This search covers 16 films with (11-20) faces and targets an ionisation energy of 4.731 eV within 0.100 eV. The ionisation energy is calculated for each candidate in turn, with HSE06@PBE in GPAW 26.7.0. We used structures previously relaxed at the PBE level.

We start from the band gap of the candidates, as found in earlier calculations.

```
candidate            crystal structure                     film  band gap (eV)
CsKY2F8(11-20)                       –   8 Å, Cs at the surface            8.3
SiPbC2(11-20)                   P6_3mc                    6.8 Å            0.9
Al2CO(11-20)                     P-6m2                    5.2 Å            2.6
LiTaO3(11-20)                      R3c                    5.2 Å            5.6
LiAlS2(11-20)                      R3m                    7.6 Å            3.7
Mg3ZnO4(11-20)                    P3m1                    4.9 Å            3.9
Al4Ga6Bi5Sb5(11-20)                  –   9 Å, Bi at the surface            1.0
Al2InP3(11-20)                    P3m1                    4.0 Å            2.9
Li4CdP2(11-20)                    R-3m                    6.6 Å            1.5
SrCaBr4(11-20)                    R-3m                    5.2 Å            5.0
GaBP2(11-20)                      P3m1                    5.3 Å            0.8
Si5Ge(11-20)                      P3m1          3.9 Å, H-capped            2.8
Cd2TeSe(11-20)                    P3m1                    6.8 Å            2.3
BaAg2S2(11-20)                   P-3m1                    6.6 Å            2.1
MgZnSe2(11-20)                     R3m                    8.3 Å            3.1
Al5In2N7(11-20)                      –  11 Å, In at the surface            2.2
```

In earlier results for films with (11-20) faces, candidates with a larger band gap were mostly those with a higher ionisation energy. This informs which one we try next.

The first candidate is Al4Ga6Bi5Sb5(11-20), with an ionisation energy of 4.481 eV. The result is below the target. Next is Li4CdP2(11-20), with a larger band gap of 1.5 eV, giving 4.699 eV. With this result the crystal meets the target of 4.731 eV, and we stop after two runs.